The question here is which of the 15 crystals of four elements comes to a refractive index of 3.1, to within 0.1. Calculations are done one candidate at a time, with PBEsol in VASP. Values of band gap from earlier calculations are listed for every candidate below.

| candidate | structure | band gap (eV) |
|---|---|---|
| Na4WMoO8 | F-43m | 4.546 |
| Ba2BrClF2 | P2_1/m | 4.808 |
| La2LuScO6 | P-6m2 | 3.139 |
| BaZr2PbO6 | I4mm | 3.293 |
| Mg4TiSiO8 | F-43m | 4.650 |
| LiZnInS2 | I-4m2 | 1.378 |
| ZnAlAsSe | R3m | 1.327 |
| Rb2Mg2I3Br3 | P-6m2 | 3.250 |
| LuAl2InO6 | R3 | 2.859 |
| LuScInN3 | Imm2 | 1.035 |
| ScNbGe2O8 | I-4m2 | 3.174 |
| AlGa2B3N6 | P31m | 3.682 |
| Sr2SiCN4 | C2/m | 1.459 |
| Al4GaAsP4 | Cm | 1.353 |
| YHf2InO7 | C2 | 3.426 |

The choice was guided by earlier results for crystals of four elements: where the band gap is larger, the refractive index is mostly lower.

First candidate: ZnAlAsSe, 2.9.

Too low. Moving to a smaller band gap, the search takes LuScInN3, at 1.035 eV, which returns 3.1.

This crystal meets the target within the tolerance, and the search finished after two runs.